Here the task is to find, among 9 crystals of space group R3m, a crystal with a Debye temperature of 218.67 K, within 20.00 K. The Debye temperature is calculated in MACE 0.3.16 with MACE-MPA-0+D3(BJ), candidate by candidate.

For each candidate the mean nearest-neighbour distance is already known from earlier work of this kind and appears in the table that follows.

```
candidate    mean nearest-neighbour distance (Å)
Zn2Ga2CdO6                                1.9955
Zn2Cd2TeSe3                               2.5544
MgZn3CdO5                                 1.9986
SrTiO3                                    2.0673
VCu3SeS3                                  2.2567
InAgPt3O8                                 2.0665
NbAg3Te3Se                                2.6177
MgScGaO4                                  1.9786
Mg2Zn5O7                                  1.9847
```

Since earlier results for crystals of space group R3m mostly pair a larger mean nearest-neighbour distance with a lower Debye temperature, the candidates are chosen accordingly.

1. The calculation for the first candidate, NbAg3Te3Se, yields 151.21 K.
2. The result is too low. The next candidate therefore has a smaller mean nearest-neighbour distance: Zn2Cd2TeSe3, at 2.5544 Å, which gives 180.19 K.
3. To raise the value, a crystal with a smaller mean nearest-neighbour distance is needed. VCu3SeS3, with 2.2567 Å, gives 321.12 K.

Taken together, the results and the rule that guided the search place the wanted crystal at a mean nearest-neighbour distance between 2.2567 Å and 2.5544 Å. None of the candidates not yet computed falls in this interval, so the search ends without a match. The closest result is that of Zn2Cd2TeSe3, at 180.19 K.